The share of Li replaced by Na at which LiCl (rock salt) reaches the band gap I was after

Using PBE+D4 in CP2K 2026.2, I looked for the share of Li replaced by Na at which the band gap of LiCl (rock salt) equals 5.01 eV to within 0.07 eV. The settings available to me were limited to 0, 25, 50, 75 and 100 %.

I began with 0 %, which gives 6.37 eV.

At the edge of the available range, the first setting gives a value above the target. The search is thus restricted to one side. Setting 50 % is tried next and yields 5.44 eV.

A straight line through the last two runs reaches the target at about 73 %. The nearest setting available is 75 %, and it gives 5.17 eV.

The linear estimate from the last two runs is about 90 %. The nearest setting I can use is 100 %, which gives 4.98 eV.

Since this is within the tolerance, there was no need for another run.